The task is to find the share of Hg replaced by Zn at which HgS (zinc blende) has a mean nearest-neighbour distance of 2.3302 Å, to within 0.0100 Å, using calculations with PBE+D3 in GPAW 26.7.0. Keep in mind that runs are available only at 0, 25, 50, 75 and 100 %, so the answer has to be one of these values.

The first calculation, at 0 %, yields 2.5619 Å. Since the first run already sat at an end of the range and came out too high, the search can only move the other way. 25 % gives 2.4235 Å. A linear estimate from the last two runs puts the target at roughly 42 %. The nearest setting available is 50 %, which gives 2.3964 Å. Since the last step helped but fell short, we take a further step to 75 %. The result is 2.3667 Å. The result improved but did not reach the target, so we continue to 100 %, where the calculation gives 2.3301 Å. This lies within the tolerance of the target, so the search ends here.